**Selection of a crystal with a given electron affinity from films with (110) faces**

For 10 films with (110) faces, the electron affinity is computed one by one with HSEsol using VASP, until a value of 4.55 eV within 0.10 eV is found. Structural relaxation was carried out in advance with PBE. For each candidate, the band gap from earlier calculations is given in the table below.

```
candidate        crystal structure                     film  band gap (eV)
InCuSe2(110)                 I-42d                    8.3 Å          1.429
GeSe2(110)                   I-42d                   12.9 Å          2.331
Ge6Sb2N4O3(110)                  –   9 Å, Sb at the surface          0.877
BSb(110)               zinc blende                    7.5 Å          0.900
CdS(110)               zinc blende                   12.4 Å          2.359
Ge5Sn(110)                    C2/m          7.9 Å, H-capped          1.927
Li3Sb(110)                   Fm-3m                   18.5 Å          1.476
KI(110)                  CsCl type                    6.1 Å          4.052
CsRbI2(110)                      –  11 Å, Rb at the surface          4.274
CdSe(110)              zinc blende                    8.8 Å          2.155
```

Earlier results for films with (110) faces show that a larger band gap mostly goes with a smaller electron affinity. This is used to guide the choice of candidates. The first crystal calculated is CdSe(110), with an electron affinity of 4.22 eV. Too low a value calls for a smaller band gap, and Ge5Sn(110), with 1.927 eV, is calculated next, yielding 3.33 eV. For Ge5Sn(110), the rule of thumb fails, as the result departs from the target. Other factors besides the band gap must play a part, and the search proceeds. As the value lies below the target, Ge6Sb2N4O3(110) is selected, having a smaller band gap of 0.877 eV. It gives 4.45 eV. The target, 4.55 eV, is met by this crystal, which is therefore the one sought.